Calculations with PBE in GPAW were run to find the biaxial strain in the (111) plane that brought the band gap of NaMnH3 (cubic perovskite) to 0.275 eV within 0.010 eV. Before these calculations, all structures were relaxed with PBEsol. Runs were possible only at -1.5, -0.75, 0, +0.75 and +1.5 %.

The first run, at +0.75 %, gave 0.367 eV.
The first value was above the target. A probe at +1.5 % was made next and yielded 0.386 eV.
Since the step had gone the wrong way, the next run was made at 0 %, giving 0.348 eV.
The last step went the right way but not far enough, so the next run was at -0.75 %. It gave 0.296 eV.
The result moved toward the target without reaching it. The search continued to -1.5 %, which gave 0.243 eV.
Between the neighbouring settings -1.5 % and -0.75 % the result crossed 0.275 eV, but no available setting came within the tolerance. The best result was 0.296 eV, from -0.75 %. A linear estimate placed the crossing near -1.05 %.